**The volume per atom of Si3Ge4Sn2C (R3m) as a function of pressure**

At what pressure does Si3Ge4Sn2C (R3m) attain a volume per atom of 21.660 Å³, to within 0.080 Å³? Calculations with PBEsol in Quantum ESPRESSO 7.5 are used to answer this. Within this study, a crystal can be evaluated at 0, 2, 4 and 6 GPa only.

Starting at 2 GPa, one obtains 21.121 Å³.

The result up to this point is too low. Given that pressure lowers the volume per atom, the setting 0 GPa is examined next. It gives 21.642 Å³.

This value satisfies the tolerance, and the search therefore ends.